## Finding the biaxial strain in the (100) plane that gives WMoSi4 (Cmmm) a chosen minimum optical phonon frequency

Suppose we want the minimum optical phonon frequency of WMoSi4 (Cmmm) to be 159.37 cm⁻¹, within 2.00 cm⁻¹. At which biaxial strain in the (100) plane does this happen? We find out through calculations with PET-OMAD-S, run in UPET 0.3.1. Only -3, -1.5, 0, +1.5 and +3 % are available as settings for the runs, and any answer must be chosen from among them.

The first run is made at 0 % and gives a value of 181.52 cm⁻¹. This is too high, but from a single run we cannot yet tell which way to go, so we make a second run at +1.5 %. It gives 169.40 cm⁻¹. A linear estimate from the last two runs points to roughly +2.7 %. The nearest setting we can use is +3 %, which gives 158.37 cm⁻¹. The result lies within the tolerance, which means the search is finished. Reaching 159.37 cm⁻¹ took three runs.